# Determination of the share of P replaced by As that sets the lattice parameter b of Ga3P2N (Cmc2_1)

Calculations with LDA in SIESTA 5.4.2 determine which share of P replaced by As brings the lattice parameter b of Ga3P2N (Cmc2_1) to 6.21 Å, within 0.01 Å. For this search, runs are limited to 0, 25, 50, 75 and 100 %.

Starting point: 50 %, with a result of 6.29 Å. This is above the target. One run does not show which direction lowers the value, so a second run is made at 25 %. It gives 6.25 Å. The direction was right, the step too short. A run at 0 % gives 6.21 Å. The result matches 6.21 Å within the tolerance. The search ends here.